Target: a net spin moment per atom of 0.18 μB, within 0.01 μB, for one of 11 crystals of space group P2/m that contain selenium. Calculations are done one at a time with PBE+D3(BJ) in GPAW 26.7.0. Known volume per atom values for the candidates, from earlier calculations:

<table>
<tr><th>candidate</th><th>volume per atom (Å³)</th></tr>
<tr><td>VPt3Se8</td><td>20.00</td></tr>
<tr><td>Pt3ReSe2S6</td><td>18.13</td></tr>
<tr><td>VPtSe2S2</td><td>18.83</td></tr>
<tr><td>VBiSe4</td><td>23.13</td></tr>
<tr><td>VPtSe4</td><td>20.01</td></tr>
<tr><td>VSbSe4</td><td>22.45</td></tr>
<tr><td>NbVSe4</td><td>19.89</td></tr>
<tr><td>HfVSe4</td><td>21.46</td></tr>
<tr><td>VInSe4</td><td>22.00</td></tr>
<tr><td>VSnSe4</td><td>22.34</td></tr>
<tr><td>VAlSe4</td><td>20.20</td></tr>
</table>

Among crystals of space group P2/m that contain selenium, a larger volume per atom mostly goes with a smaller net spin moment per atom, according to earlier results. The choice follows this.

Starting with VPtSe2S2, the net spin moment per atom comes out at 0.20 μB.

To bring the value down, NbVSe4 is chosen (volume per atom 19.89 Å³, larger). Result: 0.17 μB.

This is the crystal that was looked for, so the search stops here.